Which of 14 films with (111) faces has a surface energy of 0.5 J/m², within 0.1 J/m²? The surface energy was calculated for one candidate at a time with r2SCAN in VASP 6.6.1. For each candidate, the mean nearest-neighbour distance has already been calculated. These values are collected below.

| candidate | crystal structure | film | mean nearest-neighbour distance (Å) |
|---|---|---|---|
| Rb2TeCl6(111) | Fm-3m | 18.3 Å | 2.771 |
| Al(111) | fcc | 9.3 Å | 2.809 |
| Ni3Ge(111) | Cu3Au type | 10.2 Å | 2.473 |
| Mg2Si(111) | antifluorite | 3.7 Å | 2.692 |
| Cs2TeI6(111) | Fm-3m | 6.7 Å | 3.187 |
| Mg3P2(111) | Pn-3m | 13.9 Å | 2.543 |
| CoSi2(111) | fluorite | 9.2 Å | 2.285 |
| Ru(111) | fcc | 6.5 Å | 2.609 |
| YSn3(111) | Cu3Au type | 13.4 Å | 3.142 |
| Cs2SnBr6(111) | Fm-3m | 12.5 Å | 2.893 |
| Pd(111) | fcc | 8.9 Å | 2.760 |
| HgPt3(111) | Cu3Au type | 9.3 Å | 2.791 |
| MgAg3(111) | Cu3Au type | 7.1 Å | 2.906 |
| Ga2Au(111) | antifluorite | 14.0 Å | 2.627 |

Among films with (111) faces, a larger mean nearest-neighbour distance has in earlier results mostly gone together with a lower surface energy, and the search makes use of this. The search begins with Ru(111), which gives 2.4 J/m². The next candidate is Cs2TeI6(111), selected for its larger mean nearest-neighbour distance of 3.187 Å, since the previous value was too high. Its result is 0.1 J/m². Linear estimate from the last two results: a mean nearest-neighbour distance of about 3.086 Å. The closest remaining candidate is YSn3(111), at 3.142 Å. It gives 0.4 J/m². This is the crystal that was looked for, and the search concludes after three runs.